## Screening films that contain zirconium for a target ionisation energy

Our goal is a crystal with an ionisation energy of 5.5 eV, within 0.1 eV, among 10 films that contain zirconium. With HSE06 in VASP, we calculate one candidate at a time until we find one. The structures entering these calculations come from an earlier relaxation with PBEsol.

Before starting, we gather the band gap of each candidate from earlier calculations in the following table.

```
candidate         crystal structure                    film  band gap (eV)
ThZrAg2P2O2(100)                  –  8 Å, Zr at the surface            0.7
ZrGeO4(100)                   I-4m2                   7.6 Å            4.5
ZrSiC2(11-20)                   R3m                   6.6 Å            1.4
ZrHfO4(001)                       –   7 Å, O at the surface            5.2
ZrO2(100)                  P4_2/nmc                   9.0 Å            4.5
ZrSO(001)                     P2_13                  11.4 Å            3.0
ZrGeTe(100)                  P4/nmm                  11.6 Å            0.2
Zr3Se2O4(001)                     –  8 Å, Se at the surface            1.6
ZrTiO4(100)                       –  10 Å, O at the surface            3.9
ZrPtGe(110)            half-Heusler                  10.8 Å            0.4
```

For films that contain zirconium, earlier results suggest that a larger band gap mostly goes with a higher ionisation energy. This trend helps us decide which candidate to try next. The first candidate is ZrSiC2(11-20), and the calculation gives 4.0 eV. That falls short of the target, so we move to ZrSO(001), which has a larger band gap of 3.0 eV. The calculation gives 5.3 eV. Too low. A crystal with a larger band gap should bring us closer, so we try ZrTiO4(100) with 3.9 eV, which gives 7.4 eV. At this point the search comes to an end without finding the crystal it was meant to find. What we have learned so far, together with the guiding rule, narrows the expected band gap to the range from 3.0 eV to 3.9 eV, but no candidate left untried has a value in that range. Of all the crystals computed, ZrSO(001) came closest, with 5.3 eV.